### Finding a match for a given electron affinity in films that contain carbon

Which of these 8 films that contain carbon has an electron affinity of 1.387 eV, within 0.070 eV? We calculate the electron affinity one candidate at a time, using PBE in CP2K. The crystal structures were relaxed beforehand with PBEsol. Earlier calculations give the band gap of each candidate:

| candidate | crystal structure | film | band gap (eV) |
|---|---|---|---|
| Y4SeC2S(11-20) | – | 7 Å, S at the surface | 0.793 |
| BaCO3(100) | C2/m | 13.5 Å | 3.977 |
| SnGeSiC(11-20) | P3m1 | 3.7 Å | 0.728 |
| ZrSiC2(10-10) | P6_3mc | 14.2 Å | 0.247 |
| ScAlTeC(11-20) | R3m | 3.8 Å | 1.429 |
| TiSiC2(11-20) | P6_3mc | 7.9 Å | 0.922 |
| TaSiC2(11-20) | R3m | 6.4 Å | 0.189 |
| Si3Ge3SnC(010) | Cm | 3.8 Å | 0.666 |

Earlier results for films that contain carbon show that a larger band gap mostly goes with a smaller electron affinity. This guides the choice.

First candidate: TiSiC2(11-20). Its electron affinity is 3.244 eV. Too high, so we look for a larger band gap. BaCO3(100) has 3.977 eV. It gives 1.341 eV. That matches the target of 1.387 eV. This is the crystal sought.